Which of 12 crystals of space group R3m that contain sulfur has a Young's modulus of 60.5 GPa, within 2.0 GPa? To find out, the Young's modulus is calculated with PBEsol in VASP for one candidate at a time. The following table gives the mean nearest-neighbour distance for each candidate. All values come from earlier calculations.

```
candidate,mean nearest-neighbour distance (Å)
TlCdSbS,2.6723
Zn3CdSe3S,2.4085
Hg2SeS,2.5751
Mg2SeS,2.4777
NiS,2.2118
MgZn3Se2S2,2.3759
MgCd3Se2S2,2.5472
MgHg3Se2S2,2.5651
Li3NbTeS3,2.3779
Zn5SeS4,2.3307
Zn2Cd2TeS3,2.4268
InCdPS,2.5225
```

We know from earlier results that, within crystals of space group R3m that contain sulfur, a larger mean nearest-neighbour distance usually comes with a lower Young's modulus, and we let this guide the choice.

Our first calculation is for NiS, and the result is 179.2 GPa. The result lies above the target, and we therefore turn to a crystal with a larger mean nearest-neighbour distance: MgHg3Se2S2, whose mean nearest-neighbour distance is 2.5651 Å. It gives 41.1 GPa. A linear estimate based on the last two points places the target at a mean nearest-neighbour distance of roughly 2.5155 Å. We therefore calculate InCdPS, whose mean nearest-neighbour distance of 2.5225 Å is closest, and obtain 66.3 GPa. The linear estimate from the last two results is a mean nearest-neighbour distance of about 2.5323 Å. Among the remaining crystals, MgCd3Se2S2, with 2.5472 Å, is nearest, and its value is 44.5 GPa. The outcome of this search is negative. Judging from the values already obtained and from the rule that guided the choice of candidates, the crystal sought would have a mean nearest-neighbour distance somewhere between 2.5225 Å and 2.5472 Å. Among the candidates not yet tried, there is none in this range. The closest value we obtained was 66.3 GPa, for InCdPS.